Among 8 crystals that contain mercury, we seek a crystal whose minimum direct gap equals 4.34 eV to within 0.03 eV. Candidates are calculated one after the other with PBE0@PBE, using GPAW 26.7.0. The structures used here are those obtained earlier by relaxation with LDA. The table below gives the known mean atomic mass of every candidate.

```
candidate,structure,mean atomic mass (u)
ZnHgF4,Cmmm,57
Zn5CdHg2S8,Pm,69
CsHgSbSe3,Cmc2_1,115
ZnHgS2,P3m1,83
Zn5CdHg2Se8,Pm,92
ZnCdHgS3,Imm2,79
Zn5CdHg2Te8,Pm,116
HgPbS2,R3m,118
```

Within crystals that contain mercury, those with a higher mean atomic mass have in earlier results mostly shown a smaller minimum direct gap. The next candidate is chosen with this in mind.

Zn5CdHg2Se8 is calculated first and gives 2.08 eV. Since the value is too low, the search moves to a lower mean atomic mass and takes ZnHgF4 (57 u), which yields 4.35 eV. Since this crystal matches the target of 4.34 eV, the search concludes with it.